Among 12 crystals that contain barium, a crystal with a band gap of 3.297 eV within 0.100 eV is sought. The candidates are calculated one after another with optB86b-vdW in VASP. The calculations were carried out on structures that had already been relaxed with PBEsol.

The following table gives the mean atomic mass of every candidate, which is known in advance.

```
candidate       structure  mean atomic mass (u)
Ba2TiOF6               Cc                 45.25
BaMn2Sn2           I4/mmm                 96.93
BaSrZr2O6            Amm2                 50.34
Ba2ZrGeO6            Amm2                 53.45
Ba2Sr2Zr3HfO12       P4mm                 54.70
Ba2Sr2ZrHf3O12       P4mm                 63.43
Ba2GePbF12           C2/m                 48.90
Ba3Au2O6           I4/mmm                 81.99
BaCaNb2O6          P4/mmm                 45.92
Ba3Sc2O6           I4/mmm                 54.35
Ba3SrSi8             Cmmm                 60.36
BaMnSb2            I4/mmm                108.95
```

For crystals that contain barium, it is known from earlier results that the band gap is mostly smaller where the mean atomic mass is higher. This relation served as a guide in the search. Calculation of Ba2TiOF6 as the first candidate yields 3.899 eV. This result is too high, so a crystal with a higher mean atomic mass is taken next: Ba2ZrGeO6, with a mean atomic mass of 53.45 u. It gives 2.193 eV. From a straight line through the last two points, the target is expected near a mean atomic mass of 48.14 u. Among those remaining, Ba2GePbF12 (48.90 u) is nearest, and its calculation gives 3.399 eV. The last two results, joined by a straight line, indicate a mean atomic mass of approximately 49.28 u. The candidate closest to this, BaSrZr2O6 (50.34 u), gives 3.319 eV. The target of 3.297 eV is reached within the tolerance, and the search was completed after four runs with this crystal.